# Determination of the biaxial strain in the (100) plane required for a target mean nearest-neighbour distance in SrCaFe2O6 (P4/mmm)

The mean nearest-neighbour distance of SrCaFe2O6 (P4/mmm) was calculated with VASP at the PBE level for several values of the biaxial strain in the (100) plane, until a value of 2.0205 Å was reached within 0.0020 Å. Runs can be performed only at the settings -3, -1.5, 0, +1.5 and +3 %, and no intermediate values are accessible.

The first calculation, performed at 0 %, yielded 2.0575 Å. The value obtained so far was too high. Since stretching a crystal usually moves its atoms apart, the search moved to -1.5 %, which gave 2.0400 Å. A linear estimate based on the last two results places the target near -3.2 %. The closest available setting is -3 %, at which 2.0207 Å was obtained. This is within the tolerance, and the search was therefore ended.